# Which biaxial strain in the (100) plane brings SiO2 (C222_1) to the wanted volume per atom?

We calculate the volume per atom of SiO2 (C222_1) with RPBE in SIESTA at several values of the biaxial strain in the (100) plane, and stop when it reaches 15.8 Å³ within 0.1 Å³. At present the workflow accepts just the settings 0, +1, +2 and +3 %.

The first result is 15.1 Å³, at 0 %. The last run leaves the value too low. It is known that stretching a crystal usually gives it more volume. Accordingly, the next run takes +1 %, giving 15.4 Å³. By a linear estimate, the target lies at about +2.3 %. The run at +2 %, the nearest available setting, gives 15.8 Å³. This falls within the tolerance, which completes the search in three runs.